Sought: a crystal among 12 crystals of space group I-4m2 with a Debye temperature of 424.8 K, to within 20.0 K. Calculations use SevenNet-0+D3(BJ) in SevenNet 0.13.0, one candidate after another.

From earlier calculations, the mean nearest-neighbour distance of every candidate is already known.

```
candidate   mean nearest-neighbour distance (Å)
ScTaSiGeO8                                 1.76
Hf2SiSnO8                                  1.85
Sc2AsPO8                                   1.72
ScTaSi2O8                                  1.71
CdHg4S5                                    2.56
HfSi2SnO8                                  1.72
Be4CdSe5                                   2.27
In3As2P                                    2.60
ScTaGe2O8                                  1.81
Al3As2P                                    2.41
ZrHfGe2O8                                  1.82
CdHg4Te5                                   2.83
```

Within crystals of space group I-4m2, mean nearest-neighbour distance and Debye temperature mostly move in opposite directions in earlier results, with a larger mean nearest-neighbour distance giving a lower Debye temperature. This guides which candidate comes next.

First up is In3As2P, with a result of 224.2 K. Too low, so the search moves to a smaller mean nearest-neighbour distance. Be4CdSe5, at 2.27 Å, gives 290.4 K. The value falls short, so the next candidate has a smaller mean nearest-neighbour distance: Hf2SiSnO8 (1.85 Å), giving 438.1 K. This crystal meets the target within the tolerance, which ends the search.